Matching a target density within a set of crystals of space group I4/mmm

Calculations with rev-vdW-DF2, performed in CP2K for one candidate at a time, are used to find which of 12 crystals of space group I4/mmm has a density of 7.51 g/cm³ to within 0.20 g/cm³.

The mean atomic mass of each candidate is already known and is listed below.

| candidate | mean atomic mass (u) |
|---|---|
| TaPt2 | 190 |
| Sr2ZnAs2 | 78 |
| Ti2Ag | 68 |
| Ba2GeO4 | 59 |
| InCl | 75 |
| Ti4CN2 | 33 |
| TaAl3 | 65 |
| ScAl8Cu4 | 40 |
| HgBr | 140 |
| MgN2 | 17 |
| Cd5Te4Se | 115 |
| Na2PdI2Br4 | 81 |

For crystals of space group I4/mmm, earlier results indicate that the density is mostly higher where the mean atomic mass is higher. This trend is used to choose the next candidate. The first candidate is Ti4CN2, with a calculated density of 5.00 g/cm³. As the result falls short of the target, the next candidate should have a higher mean atomic mass. Ba2GeO4, at 59 u, is chosen and yields 6.41 g/cm³. A straight line through the last two results puts the target at a mean atomic mass of about 79 u. Of the remaining candidates, Sr2ZnAs2 comes closest, at 78 u, and gives 4.04 g/cm³. The result for Sr2ZnAs2 moved away from the target, contrary to the rule of thumb. The mean atomic mass is evidently not the only factor, and the search continues. As the result falls short of the target, the next candidate should have a higher mean atomic mass. Cd5Te4Se, at 115 u, is chosen and yields 6.88 g/cm³. A linear estimate from the two latest results gives a mean atomic mass of approximately 123 u. Of the candidates not yet calculated, HgBr lies nearest at 140 u, and it yields 7.51 g/cm³. It is thus the crystal that was sought, and the search ends here.